## Searching among films with (11-20) faces that contain sulfur for a given ionisation energy

Among 9 films with (11-20) faces that contain sulfur, we look for one whose ionisation energy is 6.06 eV, to within 0.04 eV. Each candidate is calculated in turn with PBEsol, using VASP 6.6.1.

Previous calculations provide the mean nearest-neighbour distance for all candidates. They are shown in the table that follows.

```
candidate,crystal structure,film,mean nearest-neighbour distance (Å)
Cd2HgS3(11-20),P3m1,6.2 Å,2.477
Zn2TeS(11-20),P3m1,4.0 Å,2.324
MgCdS2(11-20),R3m,6.1 Å,2.414
Mg3ZnS4(11-20),R-3m,9.1 Å,2.422
BaS(11-20),NiAs type,8.7 Å,3.009
Mg4TeSeS2(11-20),P3m1,10.5 Å,2.465
CdZnS2(11-20),R3m,3.9 Å,2.297
ZnHgSeS(11-20),P3m1,8.0 Å,2.382
CdHgS2(11-20),P3m1,4.2 Å,2.443
```

In earlier results for films with (11-20) faces that contain sulfur, the crystals whose mean nearest-neighbour distance is larger mostly have an ionisation energy that is lower. This trend guides the choice.

The search starts with Mg3ZnS4(11-20). Its ionisation energy is 5.10 eV. This is too low, so the next candidate should have a smaller mean nearest-neighbour distance: CdZnS2(11-20), with a mean nearest-neighbour distance of 2.297 Å. It gives 6.06 eV. With this, the crystal that matches the target of 6.06 eV has been found.